The question is at which share of N replaced by C the Poisson's ratio of ScN (rock salt) reaches 0.236, within 0.009, and MACE-MPA-0 calculations in MACE 0.3.16 are used to find it. The calculations can only be done at 0, 25, 50, 75 and 100 %, not at values in between.

The search begins at 75 %, which gives 0.286.

The value is above the target. With only one run there is no way to know which direction helps, so a second calculation at 100 % follows and yields 0.338.

Following a linear estimate based on the last two runs, the target lies near 51 %. The nearest available choice, 50 %, gives 0.242.

That is within the tolerance of the target, so the search stops here.